# Screening crystals of four elements for a target effective electron mass

I looked for an effective electron mass of 0.397 mₑ, within 0.040 mₑ, among 10 crystals of four elements. Each candidate was calculated in turn, using PW91 in SIESTA.

Here is the band gap of each candidate from earlier calculations.

```
candidate   structure  band gap (eV)
Li2Al3AuO6       C2/m            2.4
ZrTiZn2O6        C2/m            2.4
LaAlBi2O6          R3            2.7
Mg2Zn2GeO5        R3m            0.8
YTi2AuO6       Pmn2_1            1.3
LaZnPO         P4/nmm            0.7
La4Se3S2O2       Amm2            1.0
BaPb3S2O10         Cm            3.3
GaInCu2O4        P2/m            0.3
KLaHf2O6       P4/mmm            3.4
```

I chose by band gap. In earlier results for crystals of four elements, crystals with a larger band gap mostly have a larger effective electron mass. The first candidate was Li2Al3AuO6. Its effective electron mass came out at 0.707 mₑ. Too high. Next was YTi2AuO6, with a smaller band gap of 1.3 eV. The result was 1.847 mₑ. With YTi2AuO6 the result moved the wrong way. So band gap isn't the only factor. I continued from there. With the result above the target, GaInCu2O4 follows, having a band gap of 0.3 eV, which is smaller. Its result is 0.420 mₑ. This one fits, so I stopped here.